Target electron affinity among films that contain gallium

We screen 8 films that contain gallium for an electron affinity of 2.578 eV, within 0.080 eV, calculating one candidate after another with HSE06 in VASP 6.6.1. The table lists the mean nearest-neighbour distance of the candidates, taken from earlier calculations.

```
candidate           crystal structure    film  mean nearest-neighbour distance (Å)
Ga4CdSb4S(11-20)                  R3m   8.6 Å                                 2.56
Ga2In3P5(100)                   I-4m2   6.0 Å                                 2.45
Al3Ga3Sb2As3P(010)                 Cm   6.1 Å                                 2.45
GaBN2(11-20)                     P3m1   7.2 Å                                 1.60
ScGaN2(10-10)                    R-3m   4.5 Å                                 1.92
Al4GaAsP4(010)                     Cm   5.8 Å                                 2.35
GaSiO3(11-20)                   P-31m   9.4 Å                                 1.76
AlGa2As2P(010)                   Imm2  17.8 Å                                 2.39
```

Earlier results for films that contain gallium show that those with a larger mean nearest-neighbour distance mostly have a larger electron affinity, which guides the choice.

1. The electron affinity of Al3Ga3Sb2As3P(010), the first candidate, comes out as 4.676 eV.
2. Too high, so we move to a smaller mean nearest-neighbour distance: GaBN2(11-20), with 1.60 Å, gives 2.547 eV.

The result is within tolerance, and the search ends with this crystal after two runs.